### Finding a crystal with a given volume per atom among crystals of space group I4_1/amd

Which of 11 crystals of space group I4_1/amd has a volume per atom of 13.84 Å³, within 0.40 Å³? We calculate the volume per atom for one candidate at a time, with LDA in SIESTA. The table gives the known mean atomic mass of each candidate.

| candidate | mean atomic mass (u) |
|---|---|
| AgSn | 113.3 |
| LiInO2 | 38.4 |
| ZrC2 | 38.4 |
| Ge2C | 52.4 |
| CaCu2O2 | 39.8 |
| NbBO4 | 28.0 |
| BaCu2O2 | 59.3 |
| YAsO4 | 38.0 |
| GeO2 | 34.9 |
| Ge2Sn | 88.0 |
| HfGeO4 | 52.5 |

Earlier results for crystals of space group I4_1/amd show that those with a higher mean atomic mass mostly have a larger volume per atom. We use this to guide the choice.

1. Candidate one is Ge2Sn. The calculation gives 26.48 Å³.
2. We need a lower value, so we move to a lower mean atomic mass. NbBO4 has 28.0 u and gives 8.68 Å³.
3. Fit a straight line to the last two results. The target sits at a mean atomic mass of about 45.4 u. CaCu2O2, with 39.8 u, is the best match left and yields 12.30 Å³.
4. The value falls short. We choose Ge2C, whose mean atomic mass of 52.4 u is higher. The calculation yields 15.04 Å³.

Compare the remaining candidates with the range from 39.8 u to 52.4 u. The results so far and the search rule put the wanted mean atomic mass inside this range. No untried candidate lies inside it. The search therefore ends without a result. Of the crystals computed, Ge2C gives the closest value, 15.04 Å³.